# Finding the biaxial strain in the (10-10) plane at which Ta4Ru2C3N3 (P-62m) has a given volume per atom

Find the biaxial strain in the (10-10) plane for which the volume per atom of Ta4Ru2C3N3 (P-62m) equals 10.1 Å³, within 0.1 Å³. The calculations use PET-OMAD-S and run in UPET. The allowed settings are -3, -1.5, 0, +1.5 and +3 %. We cannot run a calculation at any other setting.

Start with 0 %. The calculation returns 10.5 Å³.

We have a value that is too high. It is known that stretching a crystal usually gives it more volume. This points to −1.5 % as the next setting. That run gives 10.3 Å³.

A linear estimate from the last two runs gives about −3.0 %. The nearest available setting is −3 %. There we get 10.1 Å³.

That is within the tolerance, and no further run is needed.